Choice of a crystal among crystals that contain magnesium by longitudinal speed of sound

A longitudinal speed of sound of 3.69 km/s, within 0.09 km/s, is the target for a search among 10 crystals that contain magnesium. The calculations use PET-OMat-S in UPET, one candidate after another.

The table lists the known mean atomic mass of every candidate.

| candidate | structure | mean atomic mass (u) |
|---|---|---|
| MgCd3HgS5 | R3m | 72 |
| MgAu2SiS4 | Pmn2_1 | 72 |
| Mg7PbTe2Se6 | Amm2 | 69 |
| MgCdS2 | P-4m2 | 50 |
| MgSnTe2 | R-3m | 100 |
| MgCdHgSe3 | P3m1 | 96 |
| Mg3TeSeS | Imm2 | 52 |
| Li2MgSiS4 | Pmn2_1 | 24 |
| Mg3PCl3 | Pm-3m | 30 |
| Mg6TeSe4S | P3m1 | 52 |

For crystals that contain magnesium, earlier results link a higher mean atomic mass to a lower longitudinal speed of sound in most cases. The choice of the next candidate follows this trend.

The search starts with Mg3TeSeS, which gives 4.57 km/s.

Since the value lies above the target, Mg7PbTe2Se6 is chosen next for its higher mean atomic mass of 69 u. It yields 3.69 km/s.

This is the crystal that was looked for, and the search stops here.